Which of 8 crystals that contain selenium has a band gap of 3.3 eV within 0.1 eV? Candidates calculated in turn with WC using GPAW 26.7.0. Relaxation was done separately, with r2SCAN.

Candidates with their known mean atomic mass:

| candidate | mean atomic mass (u) |
|---|---|
| Ga4Te2Se3S (Cm) | 80.3 |
| Rb2CdSeSO6 (R-3m) | 44.6 |
| CuBSeS (P-4) | 46.3 |
| PdSe2 (Pa-3) | 88.1 |
| Na2TaNbSe6 (R3) | 79.4 |
| Sn3TeSe2 (P2/m) | 106.9 |
| Rb2PbSeSO6 (R-3m) | 53.2 |
| WMoSe6 (P4mm) | 94.2 |

Earlier results for crystals that contain selenium show that a higher mean atomic mass mostly goes with a smaller band gap. This guides the choice of candidates here.

Run 1, WMoSe6: band gap 0.0 eV.

Below target, so lower mean atomic mass next: Rb2CdSeSO6, mean atomic mass 44.6 u, gives 3.2 eV.

This crystal fits. No further candidates checked.